Which of 10 crystals of space group R3 has a minimum optical phonon frequency of 54.9 cm⁻¹, within 3.0 cm⁻¹? We calculate the minimum optical phonon frequency one candidate at a time with MACE-MPA-0 in MACE 0.3.16. The candidates and their known mean atomic mass are listed below.

```
candidate  mean atomic mass (u)
ZnCdSi2O6                  33.0
Ru4Si3Pb                   87.0
Sc2TiBiO6                  44.3
GaIn3S6                    60.7
FeCuSn2O6                  45.3
GaIn6As7                   91.6
Na3NbH6O7                  16.5
InCuGe2O6                  42.0
Y2ScGaO6                   38.8
Mg2ZrTiO6                  28.4
```

Previous results for crystals of space group R3 suggest that their minimum optical phonon frequency mostly falls as the mean atomic mass rises, being lower where the mean atomic mass is higher. This relation guided which candidates were tried. The search starts with Y2ScGaO6, for which the minimum optical phonon frequency is 134.1 cm⁻¹. This is too high, so a crystal with a higher mean atomic mass comes next: Ru4Si3Pb, whose mean atomic mass is 87.0 u. It gives 108.2 cm⁻¹. The result is above the target, so GaIn6As7, with a higher mean atomic mass of 91.6 u, is calculated next and gives 56.3 cm⁻¹. After three runs, GaIn6As7 gives 56.3 cm⁻¹, which meets the target of 54.9 cm⁻¹.